The question is at which biaxial strain in its plane the electron affinity of InSe (single layer) reaches 4.194 eV, within 0.010 eV. Calculations with HSE06 in VASP are used to answer it. The atomic positions and cell shapes had been optimised with PBE in advance. No settings other than -0.5, 0, +0.5 and +1 % can be run.

The first setting tried is 0 %. It gives 4.226 eV. The target lies below this value. A second run at -0.5 % is needed to see which way the value moves. It returns 4.161 eV. No available setting meets the target of 4.194 eV. The results for -0.5 % and 0 % lie on either side of it. 0 % comes closest, at 4.226 eV. Linear interpolation places the target near -0.25 %.